We sought the thickness of a film with (11-20) faces at which the work function of Zr2S (CdI2 type) reaches 3.65 eV, within 0.02 eV, using HSE06 calculations in the unnamed plane-wave code. Before these calculations, the structures were relaxed with r2SCAN, which is a different method. Runs can be performed at 3.5, 7, 10.6 and 14.1 Å, and at no other setting.

The first run, at 14.1 Å, gave 3.20 eV. Starting at the limit of the range, the first run gave too low a value. The remaining settings all lie on one side of it. Of these, 7 Å comes next. Its run gives 3.29 eV. The direction was right, but the step too small. We therefore continued to 3.5 Å and obtained 3.65 eV. This meets the tolerance. In total, the search required three runs.